### Setting the volume per atom of Na2Te (antifluorite) by varying the biaxial strain in the plane normal to [111]

The aim here is to find the biaxial strain in the plane normal to [111] at which the volume per atom of Na2Te (antifluorite) comes to 31.70 Å³, within 0.07 Å³. Each step is a PBEsol calculation run in the unnamed plane-wave code. Calculations are available only at -2.08, -1.67, -0.42, 0, +0.42, +0.83, +1.67, +2.08 and +2.5 %, so the answer has to be one of these settings.

A first calculation at +1.67 % yields 32.42 Å³.

Because stretching a crystal usually gives it more volume and the current value is too high, the search moves to +0.42 %. The result there is 31.89 Å³.

The linear estimate from the last two runs is about −0.03 %. The nearest setting we can use is 0 %, giving 31.70 Å³.

This lies within the tolerance, so 31.70 Å³ counts as reached after three runs in total.